Using LDA in SIESTA, we look for the pressure that brings the mean nearest-neighbour distance of TiVMoN3 (Imm2) to 2.0359 Å, within 0.0007 Å. The runs can only be made at the following settings: 0, 3, 6 and 9 GPa.

At 0 GPa, the first run gives a value of 2.0500 Å.

We know that pressure usually brings the atoms closer together. With the current value too high, this points to 3 GPa as the next setting, which gives 2.0457 Å.

A straight line through the last two runs reaches the target at about 9.8 GPa. The nearest available setting is 9 GPa, which gives 2.0355 Å.

This is within the tolerance, so the search ends after three runs.

For reference, the following table collects every run from this section in the order they were made.

| pressure (GPa) | mean nearest-neighbour distance (Å) |
|---|---|
| 0 | 2.0500 |
| 3 | 2.0457 |
| 9 | 2.0355 |